The task is to find the biaxial strain in the (001) plane that brings the c-axis product of resistivity and mean free path of Ag (fcc) to 8.44 ×10⁻¹⁶ Ω m², within 0.01 ×10⁻¹⁶ Ω m². Calculations with PBEsol in the unnamed plane-wave code answer it. We restrict the search to -1.5, -0.75, +0.75 and +1.5 %, since the setup allows runs at these settings only.

We start at +0.75 % and get 8.37 ×10⁻¹⁶ Ω m².

Too low so far. To learn which way to go, we add a run at +1.5 %, which gives 8.44 ×10⁻¹⁶ Ω m². This is within the tolerance, so the search ends.